The question is at which thickness of a film with (110) faces the surface energy of MoSiGe (I4mm) reaches 2.171 J/m², within 0.004 J/m². We answer it with PBEsol calculations in GPAW 26.7.0. Runs exist for 4.6, 6.9, 9.2 and 11.5 Å. Those are the only settings we can pick from.

The first run, at 6.9 Å, gives 2.163 J/m².

The result is too low. To find out which direction helps, we make a second run at 4.6 Å, which comes out at 2.102 J/m².

That moved us the wrong way, so we try 9.2 Å, on the other side, and get 2.172 J/m².

That is within the tolerance, so the search ends here, after three runs.